Question: at which biaxial strain in the (110) plane does the in-plane stress of SrF2 (fluorite) reach 2.8 GPa, within 0.3 GPa? Calculations with LDA in GPAW 26.7.0 are used to answer it. Only the following settings can be checked: -2, -1, +1 and +2 %.

Run 1 was made at −2 % and gave −3.0 GPa. The value so far is too low. Since more stretching needs more tensile stress, the next run moves to +1 %, which gives 1.4 GPa. Drawing a straight line through the last two results puts the target near +2.0 %. At +2 %, the nearest setting available, the result is 2.7 GPa. This lies within tolerance of the target of 2.8 GPa, and the search ends after three runs.